The aim is to find, among 13 crystals that contain scandium, one with a volume per atom of 16.3 Å³, within 0.5 Å³. Candidates are calculated one at a time with r2SCAN in VASP. Known values of mean atomic mass for all candidates are as follows.

```
candidate            mean atomic mass (u)
LuScAl2Se6 (P2_1/c)                  74.8
ScSn2BiO6 (Amm2)                     58.7
YSc2AlN4 (Cmmm)                      32.7
CsRb2ScF6 (I4/m)                     46.3
Y2Sc5N7 (R-3m)                       35.8
ScGa2InO6 (Imm2)                     39.5
Sc3Co2Ge3 (Cmcm)                     58.8
ScAlSiO (R-3m)                       29.0
ScGa3N4 (Pm)                         38.8
Y3Sc2Ga3N8 (Cm)                      42.4
Sc6GaTe2 (P-62m)                     66.1
ScAlCdTe4 (I-4)                      99.2
Y2ScAlInN5 (Imm2)                    43.5
```

Guiding the choice here is a trend from earlier results for crystals that contain scandium, in which a higher mean atomic mass mostly comes with a larger volume per atom.

The first candidate is Y3Sc2Ga3N8, with a volume per atom of 12.8 Å³.

Too low. Next comes Sc3Co2Ge3, whose mean atomic mass is higher at 58.8 u, and it gives 16.3 Å³.

Here the result falls within the tolerance, identifying this crystal as the one looked for.